### Which of the crystals of space group Cmcm has the wanted bulk modulus

Which of 11 crystals of space group Cmcm has a bulk modulus of 39.18 GPa, within 4.00 GPa? We calculate the bulk modulus one candidate at a time with r2SCAN in VASP 6.6.1.

Earlier calculations give the volume per atom of each candidate, as the following table lists.

| candidate | volume per atom (Å³) |
|---|---|
| VAlO4 | 10.767 |
| VInO4 | 13.608 |
| Sn | 38.108 |
| ThAu | 26.095 |
| MgVO3 | 13.860 |
| Zr2HfAlN | 17.183 |
| CsPbI3 | 47.014 |
| VGaO4 | 11.525 |
| HfSi2 | 16.176 |
| Si3Ge | 20.687 |
| ThAl | 26.858 |

We let earlier results guide the choice: for crystals of space group Cmcm, the bulk modulus is mostly lower where the volume per atom is larger.

1. A first calculation for ThAl yields 72.74 GPa.
2. Too high, so we turn to a larger volume per atom and pick Sn (38.108 Å³). The result is 37.53 GPa.

This meets the target 39.18 GPa, so this crystal is the one we look for. The search ends after two runs.